To find which of 10 crystals that contain magnesium reached a formation energy of -1.63 eV/atom, within 0.05 eV/atom, candidates were calculated singly with SevenNet-l3i5 in SevenNet.

The mean nearest-neighbour distance of the candidates had been calculated before, and the values appear in the table below.

| candidate | structure | mean nearest-neighbour distance (Å) |
|---|---|---|
| Mg5ZnS6 | R3 | 2.42 |
| MgS | P6_3mc | 2.47 |
| Y4MgScFe2 | R-3m | 3.08 |
| Mg3Pb3Se2S4 | Cm | 2.74 |
| Mg2Cd3O5 | C2/m | 2.19 |
| MgZnCd3O5 | Cm | 2.07 |
| MgHgAsBr | P3m1 | 2.60 |
| Mg2ZnGeO4 | P4mm | 2.10 |
| MgCd3O4 | Amm2 | 2.11 |
| Mg7ZnCd2Te10 | Pm | 2.80 |

Previous calculations on crystals that contain magnesium had shown a tendency for the formation energy to be higher when the mean nearest-neighbour distance was larger. That tendency guided which candidate came next.

First came MgHgAsBr, and its formation energy turned out to be -0.48 eV/atom. With the result too high, the next pick was Mg2ZnGeO4, whose mean nearest-neighbour distance was smaller at 2.10 Å. It gave -1.82 eV/atom. Joining the last two results with a straight line suggested a mean nearest-neighbour distance near 2.17 Å. Mg2Cd3O5, at 2.19 Å, was the nearest remaining choice and gave -1.62 eV/atom. This was the crystal in question, since its value lay within the tolerance of the target.